The aim here is to find the thickness of a film with (110) faces at which ZnTe (zinc blende) has a minimum direct gap of 2.62 eV, to within 0.04 eV. The runs were done with HSE06@PBE in GPAW. Structures were relaxed with r2SCAN first, and the properties were then calculated on those fixed structures with a different method. Bear in mind that we can only look at 4.3, 8.6, 12.8 and 17.1 Å, since those are the settings for which runs can be done here.

Starting from 17.1 Å, the first result is 2.36 eV. The first run sat at one end of the available settings and its value came out too low. That leaves only the settings on one side, so the next run uses 12.8 Å, which gives 2.46 eV. Still short of the target, though in the right direction. A run further along, at 8.6 Å, yields 2.64 eV. That is close enough to the target of 2.62 eV, and the search ends.